I wanted to find the pressure at which the lattice parameter c of W4MoC5 (Cm) reaches 9.75 Å, within 0.01 Å, using PET-MAD-S 1.6 calculations in UPET. I can only run calculations at the following settings: 0, 5, 10 and 20 GPa.

At 0 GPa, the first result was 9.92 Å. The value so far is too high. Since pressure usually shortens the lattice parameters, I moved to 5 GPa, which gave 9.88 Å.

A straight line through the last two runs reaches the target at about 21.3 GPa. The nearest available setting is 20 GPa, which gave 9.75 Å. The result lies within the tolerance of the target, so no further runs are needed.

For reference, I collect every run from this section below, in the order they were carried out.

\begin{tabular}{lr}
\hline
pressure (GPa) & c (Å) \\
\hline
0 & 9.92 \\
5 & 9.88 \\
20 & 9.75 \\
\hline
\end{tabular}